### Films with (10-10) faces screened for electron affinity

I used PBE0@PBE in GPAW 26.7.0 to find which of 11 films with (10-10) faces reaches an electron affinity of 2.5 eV. The tolerance was 0.1 eV, and each run covered one candidate. The crystal structures had been relaxed beforehand with PBE, a different method from the one used here.

Here is the band gap of each candidate, taken from earlier calculations.

| candidate | crystal structure | film | band gap (eV) |
|---|---|---|---|
| NaSrP(10-10) | P-62m | 20.0 Å | 1.87 |
| C(10-10) | P6_3/mmc | 4.4 Å, H-capped | 4.10 |
| Al2GaB3P3N3(10-10) | P31m | 4.8 Å | 3.03 |
| ZnS(10-10) | wurtzite | 6.7 Å | 4.21 |
| AlGa5N6(10-10) | P31m | 9.6 Å | 3.87 |
| MgCd2O3(10-10) | P-3m1 | 5.6 Å | 2.55 |
| BN(10-10) | wurtzite | 6.6 Å | 6.19 |
| ZnSe(10-10) | – | 10 Å, Se at the surface | 3.35 |
| Ca2PbF6(10-10) | P-3m1 | 7.0 Å | 6.82 |
| SiGe(10-10) | wurtzite | 3.4 Å, H-capped | 2.97 |
| Zn3Se2O(10-10) | – | 10 Å, O at the surface | 2.64 |

I went by a trend seen in earlier results for films with (10-10) faces. Those with a larger band gap mostly have a smaller electron affinity.

The search began with Zn3Se2O(10-10). That gives 4.0 eV.

The result is above the target. I moved to a crystal with a larger band gap, ZnS(10-10) with 4.21 eV. It comes out at 3.0 eV.

That is too high. So the next candidate has a larger band gap: BN(10-10), at 6.19 eV. It gives 0.7 eV.

I stopped the search after three runs without a match. We were aiming for 2.5 eV. The results and the search rule put the wanted band gap between 4.21 eV and 6.19 eV. No candidate left untried has a band gap in that window. The closest was ZnS(10-10), with 3.0 eV.